The question is which strain along [11-20] under uniaxial stress gives BN (P-6m2) a maximum zone-centre phonon frequency without LO shift of 1423.71 cm⁻¹, within 6.00 cm⁻¹. Runs at several settings with rev-vdW-DF2 in VASP answer it. For reference, the available settings are -3, -1.5, 0, +1.5 and +3 %, and no others.

At 0 %, the first calculation yields 1344.58 cm⁻¹. Since the result is too low and the direction is not yet known, the next run is at -3 %. It yields 1425.78 cm⁻¹. That is close enough to the target of 1423.71 cm⁻¹, and the search stops here. The exact target of 1423.71 cm⁻¹ would lie at about -2.92 %, by interpolation between the runs.